Control of the lattice parameter c of SrLi2SiO4 (P3_121) by pressure

We searched for the pressure at which the lattice parameter c of SrLi2SiO4 (P3_121) equals 12.1944 Å to within 0.0200 Å. All runs used PET-OMat-S as implemented in UPET 0.3.1. Calculations are available only at 0, 5, 10 and 15 GPa.

The starting point was 0 GPa, which gave 12.5493 Å. So far the result is too high. It is known that pressure usually shortens the lattice parameters. The search therefore moves to 5 GPa. There the value is 12.3583 Å.

From the last two runs, a linear estimate puts the target at about 9.3 GPa. The run at the nearest setting, 10 GPa, yielded 12.2046 Å. This lies within the tolerance of the target value. No further runs are needed.